At which biaxial strain in the (001) plane does the density of Na2PtO3 (Fddd) come to 7.08 g/cm³, within 0.01 g/cm³? PBE calculations in VASP were used to find out. Only the settings -3, -2, -1 and 0 % were available for runs.

The search started at -1 %, which gave 6.98 g/cm³. It was known that stretching a crystal usually lowers its density. As the current value was too low, the search moved to -3 %, which gave 7.18 g/cm³.

The last two runs, joined by a straight line, indicated about -2.0 %. At -2 %, the closest available, the result was 7.08 g/cm³. This was within the tolerance, and the search ended after three runs.

All runs from the steps above were collected in the table below, earliest first.

| strain (%) | density (g/cm³) |
|---|---|
| -1 | 6.98 |
| -3 | 7.18 |
| -2 | 7.08 |